Searching crystals that contain sodium for the desired elastic constant C33

This section follows a search through 8 crystals that contain sodium for an elastic constant C33 of 23.3 GPa, with a tolerance of 5.0 GPa, where each candidate was calculated in turn with CHGNet 0.3.0 in the chgnet package. For each candidate, the mean nearest-neighbour distance is already known from previous calculations and is shown below.

| candidate | mean nearest-neighbour distance (Å) |
|---|---|
| Na3P (P6_3/mmc) | 2.88 |
| NaCrS2 (P-3m1) | 2.54 |
| NaSbO3 (R-3) | 2.08 |
| Na3As (P6_3/mmc) | 2.99 |
| Na2TaOsO6 (R-3) | 2.06 |
| Na3Sb (P6_3/mmc) | 3.15 |
| NaTiAgWO6 (R3) | 1.99 |
| Na2VOsO6 (R-3) | 2.00 |

For crystals that contain sodium, previous results indicate that the elastic constant C33 is mostly lower when the mean nearest-neighbour distance is larger, and the search made use of this.

The first calculation, for Na2TaOsO6, gives an elastic constant C33 of 173.5 GPa.

The value is too high, which points to a crystal with a larger mean nearest-neighbour distance, and Na3Sb, whose mean nearest-neighbour distance is 3.15 Å, yields 22.0 GPa.

This is the crystal the search was looking for, so no further candidates were examined.